This entry searches 11 crystals of space group P-3m1 for a density of 4.57 g/cm³, allowing a deviation of 0.20 g/cm³. Each candidate is calculated separately with PBEsol in GPAW 26.7.0. As a guide, the table below gives the mean atomic mass, which is known for every candidate:

| candidate | mean atomic mass (u) |
|---|---|
| CaCu2S2 | 46 |
| Hf2GeO6 | 58 |
| BaPb2P2 | 123 |
| ZnPb2TeSe2 | 128 |
| Mg2ZnTeSe2 | 67 |
| Si5Ge | 36 |
| Fe8Ni3Cu | 57 |
| TiCrSe2 | 64 |
| NaCrS2 | 35 |
| Ba2NbSiS6 | 59 |
| NbW2 | 154 |

The choice follows a trend seen in earlier results for crystals of space group P-3m1, in which a higher mean atomic mass mostly goes with a higher density. The first candidate is Si5Ge, for which the density comes out as 2.87 g/cm³. This is too low, so a crystal with a higher mean atomic mass is taken next: Hf2GeO6, whose mean atomic mass is 58 u. It gives 9.52 g/cm³. A straight line through the last two results places the target at a mean atomic mass of about 42 u. Of the remaining candidates, CaCu2S2 comes nearest (46 u), and it gives 4.61 g/cm³. This value agrees with the target of 4.57 g/cm³ within the tolerance, so this crystal is the one sought.